# Search for a given minimum direct gap among crystals that contain sulfur

The aim is to identify, among 9 crystals that contain sulfur, a crystal whose minimum direct gap is 2.175 eV within 0.090 eV. Calculations with LDA in FLEUR MaX-R8.1 are performed on one candidate at a time. Structural relaxation preceded these calculations and was performed with PBEsol. The mean atomic mass of each candidate is already known and is listed in the following table.

```
candidate            mean atomic mass (u)
RbBiS2 (R-3m)                       89.64
Cd4Te2SeS (Cm)                     101.98
ZnS (wurtzite)                      48.72
NaLaSO (P4/nmm)                     52.49
Ga2Cu2SeS3 (C2)                     55.21
MgHgS2 (P3m1)                       72.25
KLaS2 (R-3m)                        60.53
Rb2S (antifluorite)                 67.67
SrCd4S5 (R-3m)                      69.76
```

Among crystals that contain sulfur, previous calculations indicate that a higher mean atomic mass generally accompanies a smaller minimum direct gap. The search is directed accordingly.

The initial candidate, NaLaSO, gives a value of 3.072 eV.

Since the value exceeds the target, the search turns to a crystal with a higher mean atomic mass, namely SrCd4S5 (69.76 u). The result is 0.640 eV.

Joining the last two results by a straight line indicates a mean atomic mass of roughly 58.86 u for the target. The nearest remaining candidate is KLaS2 (60.53 u), which gives 2.688 eV.

A straight line through the last two results places the target at a mean atomic mass of about 62.84 u. Among the remaining candidates, Rb2S comes nearest, with 67.67 u, and gives 2.223 eV.

The value lies within the tolerance of the target, and the crystal sought has been identified after four runs.